Which of 9 crystals of four elements has a volume per atom of 24.8 Å³, within 0.6 Å³? The volume per atom is calculated with PET-OMAD-S in UPET 0.3.1, one candidate at a time. The mean atomic mass of each candidate is already known:

```json
[
  {"candidate": "CsLaTi2O6 (P4/mmm)", "mean atomic mass (u)": 46.35},
  {"candidate": "WSnTeSe3 (C2/m)", "mean atomic mass (u)": 111.18},
  {"candidate": "AlInCdO4 (R3m)", "mean atomic mass (u)": 45.46},
  {"candidate": "Co2Sb2SO (Pm)", "mean atomic mass (u)": 68.24},
  {"candidate": "Ga4SbAs2P (R3m)", "mean atomic mass (u)": 72.68},
  {"candidate": "HgSnPb3S5 (I4mm)", "mean atomic mass (u)": 110.12},
  {"candidate": "Li2MoSnO6 (R-3)", "mean atomic mass (u)": 32.45},
  {"candidate": "MgSc2GeO6 (P2_1/c)", "mean atomic mass (u)": 28.28},
  {"candidate": "TiTaSiGe (Cm)", "mean atomic mass (u)": 82.38}
]
```

Among crystals of four elements, a higher mean atomic mass has mostly gone with a larger volume per atom in earlier results. The choice follows this trend.

The first candidate is MgSc2GeO6, with a volume per atom of 10.0 Å³.

That is too low, so the next candidate has a higher mean atomic mass: HgSnPb3S5, at 110.12 u. It gives 24.4 Å³.

The result lies within the tolerance, so this is the crystal being sought.